The question was which of 10 crystals that contain palladium reaches a density of 9.2 g/cm³ within 0.1 g/cm³, and we answered it by calculating one candidate at a time with PBEsol in VASP.

The table gives the known mean atomic mass of every candidate.

```
candidate,mean atomic mass (u)
MnCo2Pd2 (R3m),77.1
CoPdW8Si2 (P422),141.0
Pd2Ru2SiGe (P-6m2),85.9
TiAl2Pd3 (P-3m1),70.2
Co3PdIr (P2/m),95.1
FeNi2Pd2Pt (C2),96.9
Fe3Co2Pd (P-3m1),65.3
AgAu4PdSn6 (P3m1),142.9
PdPtSiGe (Pmc2_1),100.6
Mn3FeNiPd3 (Imm2),74.8
```

For crystals that contain palladium, earlier results show a higher density mostly where the mean atomic mass is higher, so this trend guides the search.

The search began with PdPtSiGe, with a result of 10.9 g/cm³. The value is above the target, and the next candidate therefore has a lower mean atomic mass. For MnCo2Pd2, with 77.1 u, the result is 10.0 g/cm³. This is too high, so we turned to a crystal with a lower mean atomic mass: TiAl2Pd3, whose mean atomic mass is 70.2 u, gives 8.0 g/cm³. A linear estimate from the last two results points to a mean atomic mass of about 74.3 u. Among those left, Mn3FeNiPd3 (74.8 u) is closest, with a result of 9.2 g/cm³. With this the target of 9.2 g/cm³ is met within the tolerance, and this crystal is the answer.